In this section, the biaxial strain in the (001) plane was sought at which the density of GeSn (zinc blende) reached 5.626 g/cm³ to within 0.020 g/cm³. The runs were made with PET-OMAD-S in UPET. Calculations could be performed at -3, -1.5, 0, +1.5 and +3 %, and at these settings alone.

A first run was made at +3 %. It gave 5.427 g/cm³. The value obtained so far was too low. Since stretching a crystal usually lowers its density, the next run used +1.5 %, which gave 5.495 g/cm³. By a linear estimate through the last two points, the target lay at about -1.4 %. At -1.5 %, the nearest setting that could be used, the result was 5.656 g/cm³. Because the target fell between the results obtained at -1.5 % and +1.5 %, the following run was made at 0 %. It gave 5.572 g/cm³. -1.5 % and 0 % were neighbouring settings, and the target of 5.626 g/cm³ lay between their results, yet neither came within the tolerance. The closer was -1.5 %, with 5.656 g/cm³. A straight line between the two results reached the target at about -1.0 %.